### Finding the biaxial strain in the (001) plane at which GeSnO4 (P2_1/c) attains a chosen minimum direct gap

Using PBE in GPAW, I searched for the biaxial strain in the (001) plane at which the calculated minimum direct gap of GeSnO4 (P2_1/c) equals 0.735 eV to within 0.009 eV. Calculations can be carried out only at the following settings: 0, +1, +2 and +3 %.

My first run used +3 % and gave a value of 0.566 eV.

My first run, at an end of the range of settings, fell short of the target. With every remaining setting on one side of it, I continued with +1 % and obtained 0.664 eV.

The last two runs, joined by a straight line, point to about -0.4 %. At 0 %, the closest available setting, I obtained 0.740 eV.

With this value inside the tolerance, I stopped the search after three runs in total.